# Screening of crystals that contain silicon for a target value of band gap

Among 9 crystals that contain silicon, a crystal with a band gap of 6.1 eV ± 0.2 eV is sought. Candidates are calculated one after another using GPAW at the PBEsol level. Earlier calculations provide the formation energy for every candidate, as shown below.

```
candidate,structure,formation energy (eV/atom)
SiCO4,Imm2,-1.7801
TiNbSi2Ge2,C2,-0.5547
SiP2O7,P6_3/m,-2.3326
SnSiO3,R-3,-2.1997
Hf2Ti2Si3Ge,Pm,-0.7953
Si2GeSnO8,P2/m,-2.1578
Ni3RuSiGe,Pmn2_1,-0.4465
Nb4Co4SiGe3,P-43m,-0.6171
SiSn,Pm,0.1531
```

For crystals that contain silicon, earlier results indicate that the band gap is mostly smaller where the formation energy is higher. The candidates are chosen on this basis.

The search begins with SiCO4, giving 5.3 eV.

To bring the value up, the next pick had a lower formation energy. It was Si2GeSnO8, whose formation energy was −2.1578 eV/atom, and the result was 2.4 eV.

This step, with Si2GeSnO8, went the wrong way despite the rule of thumb, and the formation energy alone clearly does not settle the matter. The search is continued. Being below the target, the result points to a lower formation energy. For SiP2O7 (formation energy −2.3326 eV/atom), the calculation gave 6.1 eV.

This crystal reproduces 6.1 eV within the tolerance and is therefore the one that was looked for.